Our question: at what biaxial strain in the (0001) plane does the volume per atom of Ti3Pd3Si2Ge (P-62m) reach 14.95 Å³, within 0.03 Å³? We answer it with r2SCAN calculations in VASP 6.6.1. The answer must come from the settings we can actually run. Those are -3.6, -2.4, -1.2 and 0 %, and only those.

Our starting point is -3.6 %. There the value is 14.58 Å³. So far the value is too low. Since stretching a crystal usually gives it more volume, the search moves to -1.2 %. That run gives 14.94 Å³. That is within the tolerance, so the search ends.